To find an elastic constant C33 of 399 GPa, within 20 GPa, among 13 crystals that contain gallium, we evaluate the candidates one at a time with HSE06 in the unnamed code. For each candidate, earlier calculations already provide the volume per atom. The following table summarises these values.

| candidate | structure | volume per atom (Å³) |
|---|---|---|
| AlGaCu2O4 | R-3m | 10.471 |
| YGaCO | P6_3mc | 13.602 |
| AlGaAg2O4 | R-3m | 11.531 |
| GaB2SbAs2 | P3m1 | 18.019 |
| GaIn3Sb2P2 | R3m | 28.669 |
| GaRh5P | P4/mmm | 13.746 |
| Sc4GaN5 | R-3m | 10.899 |
| GaNi5P | P4/mmm | 11.231 |
| Mg2GaAgSe4 | I-42m | 25.762 |
| Al2GaSbAs2 | P3m1 | 24.988 |
| V2Ga | I4/mmm | 13.624 |
| AlGaSe5 | I-4 | 25.380 |
| Ga2CuPSe2 | I-4m2 | 21.548 |

Earlier results for crystals that contain gallium show that those with a larger volume per atom mostly have a lower elastic constant C33, and this guides the choice of the next candidate. The first candidate is V2Ga, and its elastic constant C33 is 265 GPa. To raise the result, the next candidate is AlGaCu2O4, whose volume per atom of 10.471 Å³ is smaller. It gives 542 GPa. The last two results, joined by a straight line, reach the target at a volume per atom of about 12.099 Å³. Next comes AlGaAg2O4, the closest left at 11.531 Å³, which gives 474 GPa. The value lies above the target, and YGaCO, with a larger volume per atom of 13.602 Å³, comes next. The calculation yields 266 GPa. The search finds no crystal that meets the target. Its rule and the data collected so far limit the volume per atom of the wanted crystal to the range from 11.531 Å³ to 13.602 Å³, but the list of untried candidates contains none in that range. AlGaAg2O4 gives the nearest value, 474 GPa.